### Locating the share of Ga replaced by In at which AlGa2As2P (Pm) attains a given mean nearest-neighbour distance

The share of Ga replaced by In at which the mean nearest-neighbour distance of AlGa2As2P (Pm) attains 2.503 Å, within 0.005 Å, was located by means of PET-MAD-S 1.6 calculations in UPET. Runs are available at 0, 25, 50, 75 and 100 % and at no other settings.

The search started at 0 %, where the value obtained was 2.406 Å. An extreme setting was used for the first run, and its value fell short of the target. The remaining candidates therefore all lay to one side of it. Moving to 25 % gave 2.418 Å. The value moved towards the target without reaching it. A further calculation at 50 % returned 2.439 Å. The change was in the correct direction but insufficient, and we therefore proceeded to 75 %, which yielded 2.472 Å. From a linear estimate through the last two runs, the target should be reached at roughly 98 %. At 100 %, the closest accessible setting, the value was 2.503 Å. The result is within the tolerance, and no further runs were needed. In total the search took five runs.